Selecting crystals of space group I4/mmm that contain oxygen by volume per atom

The search looks among 10 crystals of space group I4/mmm that contain oxygen for one with a volume per atom of 22.71 Å³ ± 0.40 Å³. Candidates are calculated one by one with PBE+D3(BJ) in Quantum ESPRESSO.

The following table gives the known mean atomic mass of every candidate.

```
candidate      mean atomic mass (u)
Sr2MgCu2Bi2O8                    58
Zn3Pb2P2O2                       78
Sr4As2O                          74
Sr2CdCu2Bi2O8                    64
Sr2CuI2O2                        75
Bi2SeO2                         106
BaO2                             56
CaO2                             24
Sr2CaCu2Bi2O8                    59
SrO2                             40
```

Earlier results for crystals of space group I4/mmm that contain oxygen show that those with a higher mean atomic mass mostly have a larger volume per atom. This guides the choice of candidates. The search begins with CaO2, which gives 12.15 Å³. That is too low, so a crystal with a higher mean atomic mass comes next: Sr2CuI2O2, with a mean atomic mass of 75 u. It gives 22.59 Å³. This crystal meets the target of 22.71 Å³, and the search stops here.